One candidate at a time, SevenNet-l3i5 calculations in SevenNet 0.13.0 give the maximum zone-centre phonon frequency without LO shift of 13 crystals that contain hafnium, until one reaches 609.76 cm⁻¹ within 10.00 cm⁻¹. Earlier calculations give the mean nearest-neighbour distance of each candidate, listed below.

```
candidate           mean nearest-neighbour distance (Å)
Sr3ZrHfO7 (I4mm)                                 2.2073
Zr3Hf2CN4 (R-3m)                                 2.2934
HfV3O8 (Pmmm)                                    1.9557
Zr2HfTaMo2 (Imm2)                                2.8596
HfNbPb2O6 (P4mm)                                 2.1647
HfNb2Mo2N5 (I4mm)                                2.1789
HfTi2SiO8 (Pmmm)                                 1.9230
Zr2HfSiO8 (P2/m)                                 1.9734
ZrHfPb2O6 (I4mm)                                 2.1491
Sr2HfNbO6 (I4/m)                                 2.1803
ZrHfSn2O6 (P4/mmm)                               2.2483
ZrHf2C2N (P-3m1)                                 2.2926
HfV2CN2 (P3m1)                                   2.1200
```

In crystals that contain hafnium, the maximum zone-centre phonon frequency without LO shift is mostly lower when the mean nearest-neighbour distance is larger, as earlier results show. The search uses this trend to pick candidates. The search starts with Zr2HfTaMo2, which gives 305.37 cm⁻¹. With the value too low, ZrHf2C2N follows, with a smaller mean nearest-neighbour distance of 2.2926 Å. It yields 614.77 cm⁻¹. With this value inside the tolerance, the crystal is the one sought, and the workflow finishes after two runs.